# A target density among crystals of space group Cm that contain bromine

We search 11 crystals of space group Cm that contain bromine for one with a density of 5.77 g/cm³, within 0.05 g/cm³. One candidate at a time is calculated with LDA in CP2K.

The following table shows each candidate with its known mean atomic mass.

| candidate | mean atomic mass (u) |
|---|---|
| Mg4I5Br3 | 81 |
| GaCuI3Br | 99 |
| In4I2BrCl | 104 |
| Ti2As3P2Br3 | 62 |
| ZnCdBr2Cl2 | 68 |
| BiSbBr | 137 |
| ScCuI3Br | 95 |
| AlCuI3Br | 92 |
| CdSnI3Br | 115 |
| InCuI3Br | 106 |
| AlCuBr2Cl2 | 54 |

Among crystals of space group Cm that contain bromine, a higher mean atomic mass mostly goes with a higher density, as earlier results show. We use this to choose among the candidates.

We start with AlCuBr2Cl2, which gives 4.04 g/cm³.

The result is below the target. The next choice is a crystal with a higher mean atomic mass: InCuI3Br, at 106 u. It gives 5.80 g/cm³.

The value is within the tolerance. This crystal is therefore the one sought, and the search ends after two runs.